## Tuning the lattice parameter a of Al2GaP3 (Imm2) by share of P replaced by As

This section determines, by GFN1-xTB calculations in tblite 0.8.0, the share of P replaced by As that brings the lattice parameter a of Al2GaP3 (Imm2) to 3.9575 Å within 0.0020 Å. Only the settings 0, 33.3, 66.7 and 100 % can be computed.

The first run, at 66.7 %, gives 3.9724 Å.

Too high. With one point the direction is undetermined, so the next run is at 33.3 %: 3.9581 Å.

The result lies within the tolerance, so the search ends here.